This entry follows a search through 9 crystals of space group Cm that contain nitrogen for an effective electron mass of 0.22 mₑ, within 0.01 mₑ. Each candidate is calculated in turn with LDA, using CP2K. All geometries were relaxed with PBE first, and the values here were calculated on those.

The table below lists the minimum direct gap of each candidate, as found in earlier calculations.

```
candidate	minimum direct gap (eV)
Al3Ga5N8	2.532
YAl3In4N8	0.888
AlGaInN3	1.247
Al5GaN6	3.615
Y2Al3GaN6	2.237
B6PN5	2.137
Al3GaIn4N8	0.730
Al3Ga3In2N8	1.293
Al3In4BN8	0.759
```

Among crystals of space group Cm that contain nitrogen, a larger minimum direct gap has mostly gone with a larger effective electron mass in earlier results, and the search uses that as a guide.

First up is Al5GaN6. Its effective electron mass comes out at 0.29 mₑ.

Too high. We move to a smaller minimum direct gap and try Al3Ga5N8 (2.532 eV), which gives 0.22 mₑ.

That matches the target of 0.22 mₑ, so the search ends here.